Si5SnC6 (R3): strain along [0001] under uniaxial stress required for a given volume per atom

The strain along [0001] under uniaxial stress is sought at which Si5SnC6 (R3) has a volume per atom of 11.167 Å³ (tolerance 0.010 Å³). Runs are done with PET-OMAD-S in UPET. Only -3, -2, -1 and 0 % are available as settings for the runs.

The first run, at −2 %, gives 10.997 Å³. Status: the value is too low. It is known that stretching a crystal usually gives it more volume. Setting −1 % lies on the side this indicates, and its result is 11.081 Å³. By a linear estimate the target lies at about 0.0 %. The nearest setting, 0 %, is run next and gives 11.165 Å³. This is within tolerance of the target, and the search ends.